Biaxial strain in the (0001) plane as a control on the volume per atom of AlIn2AsP2 (P3m1)

For AlIn2AsP2 (P3m1), the question is which biaxial strain in the (0001) plane yields a volume per atom of 25.4 Å³ within 0.1 Å³. Calculations with PBE, carried out in GPAW 26.7.0, provide the answer. It should be kept in mind that the calculations were restricted to -3, -1.5, 0, +1.5 and +3 %.

The first run, at +3 %, gives 26.5 Å³.

The current value is too high, and the physics offers a clear guide here: stretching a crystal usually gives it more volume. Following this, the search turns to 0 %, where the value is 25.3 Å³. With the result now inside the tolerance, the search ends. It required two runs in all.